This section searches 12 crystals of two elements for one with a bulk modulus of 93.0 GPa. A deviation of 10.0 GPa is allowed. Each candidate is calculated separately with PET-OMAD-S in UPET 0.3.1. For each candidate, the volume per atom is already known from earlier work. The table shows these values.

<table>
<tr><th>candidate</th><th>structure</th><th>volume per atom (Å³)</th></tr>
<tr><td>TaW7</td><td>Im-3m</td><td>15.904</td></tr>
<tr><td>SiGe11</td><td>P3m1</td><td>22.491</td></tr>
<tr><td>LiLa3</td><td>Cu3Au type</td><td>30.816</td></tr>
<tr><td>ZnS</td><td>P6_3mc</td><td>19.226</td></tr>
<tr><td>CoSb3</td><td>Im-3</td><td>22.700</td></tr>
<tr><td>NaSb2</td><td>cubic Laves</td><td>29.198</td></tr>
<tr><td>PtSi</td><td>Pnma</td><td>14.869</td></tr>
<tr><td>RhRu</td><td>P4/mmm</td><td>13.402</td></tr>
<tr><td>AuPt</td><td>P4/mmm</td><td>15.879</td></tr>
<tr><td>TaZn3</td><td>Cu3Au type</td><td>14.454</td></tr>
<tr><td>SiGe</td><td>zinc blende</td><td>21.204</td></tr>
<tr><td>TaMo3</td><td>Cmmm</td><td>15.843</td></tr>
</table>

The choice of candidate follows earlier results. For crystals of two elements, the bulk modulus mostly falls as the volume per atom rises.

First, TaW7 is calculated. The result is 279.7 GPa. This is too high. The next choice is NaSb2, which has a larger volume per atom of 29.198 Å³. Its result is 38.8 GPa. This result is too low. So the next candidate should have a smaller volume per atom. I chose CoSb3, with a volume per atom of 22.700 Å³. It gives 87.8 GPa. The result lies within the tolerance. This crystal is the answer, found after three runs.